Among 11 crystals of space group R-3m, a crystal with a maximum zone-centre phonon frequency without LO shift of 436.37 cm⁻¹, within 20.00 cm⁻¹, was sought. Candidates were calculated one after another with LDA in SIESTA. Earlier calculations had provided the bulk modulus for every candidate. These values are given in the following table.

| candidate | bulk modulus (GPa) |
|---|---|
| InAgO2 | 136.0 |
| Ti3Pb2S2 | 76.7 |
| Mg2ZnCdO4 | 179.0 |
| CaPbSe2 | 58.2 |
| Zn3CdCl8 | 30.5 |
| Ga2TeS | 67.2 |
| SrPbSe2 | 53.9 |
| MgPbSe2 | 63.1 |
| Bi2Se3 | 52.2 |
| Sc2CN | 196.5 |
| Bi2Te2Se | 42.6 |

For crystals of space group R-3m, a higher bulk modulus had mostly coincided with a higher maximum zone-centre phonon frequency without LO shift in earlier results, so candidates were selected with this in mind.

The first candidate was Ga2TeS, whose maximum zone-centre phonon frequency without LO shift came out as 170.46 cm⁻¹.

This was too low, so a crystal with a higher bulk modulus was tried next: InAgO2, with a bulk modulus of 136.0 GPa. It gave 625.59 cm⁻¹.

The value exceeded the target, and Ti3Pb2S2, whose bulk modulus of 76.7 GPa was lower, was calculated next. It gave 447.54 cm⁻¹.

This crystal therefore matched the target of 436.37 cm⁻¹, and the search was complete after three runs.